The pressure required for a given mean nearest-neighbour distance of TiTaNb2Cu4 (P4mm)

The mean nearest-neighbour distance of TiTaNb2Cu4 (P4mm) depends on the pressure. The setting at which it reaches 2.59 Å, within 0.01 Å, is located here by calculations with PBEsol in VASP 6.6.1. It should be understood that results can be obtained solely at 0, 4, 8 and 16 GPa.

The first run, at 16 GPa, gives 2.53 Å.

The next run uses 4 GPa and gives 2.59 Å. This setting was chosen because the value so far was too low, and pressure usually brings the atoms closer together.

This result agrees with the target of 2.59 Å within the tolerance, and the search ends after two runs.